The target is a volume per atom of 28.78 Å³ for AlIn2SbAs2 (Imm2), within 0.02 Å³. To find the strain along [001] under uniaxial stress that gives it, runs with r2SCAN in VASP were made. At present, runs can be set up at -1.2, 0, +1.2 and +2.4 % only.

Starting at 0 %, the calculation yields 28.67 Å³.
So far the value is too low. Since stretching a crystal usually gives it more volume, the next setting lies on the side that corrects this, and +2.4 % gives 28.90 Å³.
According to a straight line through the last two runs, about +1.1 % should meet the target. The run at +1.2 %, the closest setting, gives 28.78 Å³.
Since the result falls within the tolerance of the target, the search ends.

The table below gives every run in the order of execution.

```
strain (%)  volume per atom (Å³)
0                          28.67
2.4                        28.90
1.2                        28.78
```